Searching crystals of three elements for a target minimum direct gap

This search asks which of 9 crystals of three elements has a minimum direct gap of 4.2 eV to within 0.1 eV. Candidates are calculated one by one with GLLB-SC, using GPAW. All calculations start from structures relaxed with r2SCAN. The mean atomic mass is already known for every candidate and is listed below.

```
candidate	structure	mean atomic mass (u)
HfAl2Ru	F-43m	83.4
KSnI3	cubic perovskite	107.7
AgGaS2	I-42d	60.4
Si2Ge3Sn	I-4m2	65.5
Ga2InP3	P3m1	57.9
BaZrS3	cubic perovskite	64.9
NaBiF6	R-3	43.2
LiMgP	half-Heusler	20.7
TiPN3	Amm2	24.2
```

The choice is guided by a trend seen in earlier results for crystals of three elements: a higher mean atomic mass mostly means a smaller minimum direct gap.

1. For Si2Ge3Sn, the first candidate, the minimum direct gap is 0.5 eV.
2. This is too low, so we go to a crystal with a lower mean atomic mass: LiMgP, whose mean atomic mass is 20.7 u. It gives 4.2 eV.

So this is the crystal that matches the target of 4.2 eV, and the search ends.